# Finding the share of C replaced by B that gives Co2C (Pnnm) a chosen lattice parameter c

This section searches for the share of C replaced by B that brings the lattice parameter c of Co2C (Pnnm) to 2.892 Å, to within 0.009 Å, using r2SCAN calculations in the unnamed code. For this question the available settings are 0, 25, 50 and 75 %. No other values can be computed.

At 75 %, the first run yields 3.032 Å.

The search began at the edge of the available settings, where the result came out too high. This leaves one direction open, and the run with 25 % gives 2.896 Å. This is within the tolerance of the target, so the search ends after two runs.